For SiGeO4 (Cmmm), which biaxial strain in the (100) plane gives a minimum direct gap of 3.440 eV within 0.050 eV? Calculations with revPBE in FLEUR decide. Structural relaxation was done separately, with PBEsol. Runs can be made only at -2, -1, 0, +1 and +2 %.

Run 1 (+1 %): 2.880 eV. Below the target, with no direction known from a single run. Run 2, at 0 %: 3.156 eV. The last two runs, joined by a straight line, put the target near -1.0 %. Run at -1 %, the closest available: 3.431 eV. This is within the tolerance, and the search ends.